### Screening films that contain indium for a target ionisation energy

Which of 14 films that contain indium has an ionisation energy of 5.26 eV, to within 0.06 eV? To answer this, the ionisation energy is calculated for one candidate at a time, with PBEsol in VASP 6.6.1. The table below lists the band gap of each candidate, taken from earlier calculations.

| candidate | crystal structure | film | band gap (eV) |
|---|---|---|---|
| Al3In2As5(11-20) | R3m | 4.1 Å | 1.714 |
| GaIn4As4P(010) | Imm2 | 4.2 Å | 0.887 |
| CuInS2(110) | I-42d | 9.7 Å | 0.665 |
| In2SiSnO7(010) | Cm | 4.4 Å | 1.750 |
| InGaZnO4(11-20) | R3m | 6.6 Å | 1.588 |
| AlGaIn2As3P(010) | Cm | 6.2 Å | 0.355 |
| GaInP2(110) | I-42d | 8.0 Å | 1.226 |
| GaInTe5(100) | I-4 | 7.9 Å | 1.178 |
| Al2InAsP2(100) | Imm2 | 4.0 Å | 1.930 |
| In3SbAsP(11-20) | P3m1 | 4.3 Å | 1.424 |
| In5As3N2(11-20) | R3m | 5.9 Å | 0.327 |
| Al2GaIn2As5(11-20) | R3m | 4.1 Å | 1.654 |
| GaIn2SbAs2(010) | Cm | 8.6 Å | 0.889 |
| ScInN2(010) | Cm | 8.9 Å | 1.266 |

Among films that contain indium, a larger band gap has mostly gone together with a higher ionisation energy in earlier results, and this is used to choose among the candidates. Starting with CuInS2(110), we obtain an ionisation energy of 5.14 eV. That is too low, so the next candidate is a crystal with a larger band gap: GaIn4As4P(010), whose band gap is 0.887 eV. It gives 5.03 eV. The result for GaIn4As4P(010) moved away from the target, against the rule of thumb, so band gap is not all that counts. The search goes on. Since the value falls short of the target, the next candidate should have a larger band gap. This is GaInTe5(100), at 1.178 eV, which yields 5.31 eV. Since this agrees with 5.26 eV, the crystal sought has been found, after three runs.